Which share of Sc replaced by Al gives YSc3Ga2N6 (Pmm2) the wanted lattice parameter a

The question is at which share of Sc replaced by Al the lattice parameter a of YSc3Ga2N6 (Pmm2) reaches 3.028 Å, within 0.008 Å. I answered it with PET-OMAD-S calculations in UPET. Runs are restricted to the following settings: 0, 33.3, 66.7 and 100 %.

Starting at 100 %, the result is 2.992 Å.

The first result, taken at the outermost setting, was under the target. The search can only move one way from there, so 66.7 % followed, giving 3.034 Å. The value is acceptably close to 3.028 Å, so no further runs are needed.